### Search among films with (11-20) faces for a given electron affinity

Which of 10 films with (11-20) faces has an electron affinity of 3.780 eV, within 0.040 eV? We calculate the electron affinity for one candidate at a time with PBE+D3(BJ) in VASP. The structures used here come from an earlier relaxation with PBE.

Below is the band gap for each candidate. These values come from earlier calculations.

| candidate | crystal structure | film | band gap (eV) |
|---|---|---|---|
| RbLuSO(11-20) | R3m | 7.4 Å | 2.434 |
| GaAlAs2(11-20) | R3m | 4.1 Å | 1.739 |
| Cd2SeS(11-20) | P3m1 | 4.3 Å | 2.234 |
| Si3C(11-20) | P3m1 | 6.8 Å | 0.191 |
| MgZn2O3(11-20) | P3m1 | 6.5 Å | 1.811 |
| MgCdS2(11-20) | P3m1 | 4.1 Å | 2.917 |
| Al2AsP(11-20) | P3m1 | 7.9 Å | 1.827 |
| SnGeSiC(11-20) | P3m1 | 3.8 Å | 0.745 |
| Al4AsP3(11-20) | R3m | 9.8 Å | 0.941 |
| AlBAs2(11-20) | R3m | 9.3 Å | 0.429 |

In earlier results for films with (11-20) faces, the band gap and the electron affinity mostly move in opposite directions. A larger band gap points to a smaller electron affinity. This guides the search. The search begins with Al4AsP3(11-20), which gives 4.622 eV. The result is above the target. Next is Al2AsP(11-20), whose band gap is larger, at 1.827 eV. It gives 3.830 eV. Above the target, so we move to a larger band gap. Cd2SeS(11-20) has 2.234 eV and gives 3.793 eV. This is the one that was looked for. The search stops after three runs.